Which of 10 crystals of space group R3m that contain phosphorus has a band gap of 0.27 eV, within 0.04 eV? The band gap is calculated with PBE in the unnamed code, one candidate at a time.

The following table lists the formation energy for every candidate, taken from earlier calculations.

| candidate | formation energy (eV/atom) |
|---|---|
| Ga2PN | -0.17 |
| In5As2P3 | -0.23 |
| GaInSbP | -0.21 |
| AlIn3As2P2 | -0.30 |
| GaInAsP | -0.30 |
| Ga2In2SbP3 | -0.23 |
| Ga5AsP4 | -0.41 |
| Al2GaIn2P5 | -0.41 |
| Ga7As6P | -0.36 |
| Al5AsP4 | -0.60 |

Among crystals of space group R3m that contain phosphorus, a higher formation energy has mostly gone with a smaller band gap in earlier results, and the search uses this as a guide.

1. First comes Al2GaIn2P5. Its band gap is 0.99 eV.
2. The value is too high. With a higher formation energy of -0.23 eV/atom, Ga2In2SbP3 is next and gives 0.00 eV.
3. The result is too low. A crystal with a lower formation energy follows, AlIn3As2P2 at -0.30 eV/atom, and gives 0.28 eV.

This crystal meets the target of 0.27 eV within the tolerance and is the one that was looked for.